One at a time, 9 crystals of space group I4/mcm are calculated with LDA in VASP until one reaches a minimum direct gap of 2.2 eV, within 0.1 eV. Known mean atomic masses of the candidates:

| candidate | mean atomic mass (u) |
|---|---|
| CsPb2Cl5 | 90.57 |
| CsPb2I5 | 147.73 |
| KHF2 | 19.53 |
| AlTlSe2 | 97.33 |
| InTlSe2 | 119.29 |
| CsPbBr3 | 115.96 |
| Ba3HfO5 | 74.50 |
| CsPb2Br5 | 118.35 |
| SrSnO3 | 50.87 |

In earlier results for crystals of space group I4/mcm, those with a higher mean atomic mass mostly have a smaller minimum direct gap. The choice of candidate follows this trend. Candidate one is CsPbBr3, at 1.4 eV. Too low, so the search moves to a lower mean atomic mass and takes AlTlSe2 (97.33 u), which yields 0.2 eV. Contrary to the rule, the result for AlTlSe2 is further from the target. Other factors besides the mean atomic mass play a part, and the search proceeds. Since the result lies below the target, SrSnO3 comes next, with a lower mean atomic mass of 50.87 u. Its value is 2.1 eV. This crystal is the one sought, and the search ends.